At which thickness of a hydrogen-capped film with (11-20) faces does the band gap of Ge (P6_3/mmc) come to 0.5 eV, within 0.1 eV? I used PBE calculations in GPAW to find out. My runs can be set up at 4.1, 8.1, 12.2 and 16.2 Å and nowhere else.

My first run was at 4.1 Å, and the result is 2.6 eV. At the extreme setting used first, the result was too high. I therefore turned to the remaining side and ran 12.2 Å, which gives 0.9 eV. That was the right direction, but not far enough. The next run, at 16.2 Å, gives 0.5 eV. That result lies close enough to the target of 0.5 eV, and the search stops after three runs.

For reference, I give every run in the table below, in the order of calculation.

```
thickness (Å)	band gap (eV)
4.1	2.6
12.2	0.9
16.2	0.5
```